Here we search for the biaxial strain in the (001) plane that gives Zn3SiO5 (P4/nmm) a volume per atom of 10.488 Å³, within 0.010 Å³, using PET-OMAD-S in UPET. The choice is limited to -1, -0.5, 0, +0.5 and +1 %, the only settings at which runs can be made.

At 0 %, the first result is 10.537 Å³. Because stretching a crystal usually gives it more volume, a value that is too high points to -0.5 %. That run gives 10.486 Å³. The result is within the tolerance, so no more runs are needed. The search took two runs. An interpolation between the runs puts exactly 10.488 Å³ at about -0.480 %.